The question here is at which share of Te replaced by S the formation energy of Bi2Sb2Te3Se3 (Cm) reaches -0.40 eV/atom, to within 0.01 eV/atom. We answer it with PET-MAD-S 1.6+D3(BJ) calculations in UPET. We can run calculations at 0, 33.3, 66.7 and 100 % and at no other settings.

Starting at 0 %, the result is -0.26 eV/atom. The first run used the setting at one end of the range, and its value came out too high. That leaves only the settings on one side, so 66.7 % is tried next. It gives -0.32 eV/atom. The direction was right but the step too short. A run further on, at 100 %, gives -0.40 eV/atom. That is within the tolerance, and the search is complete.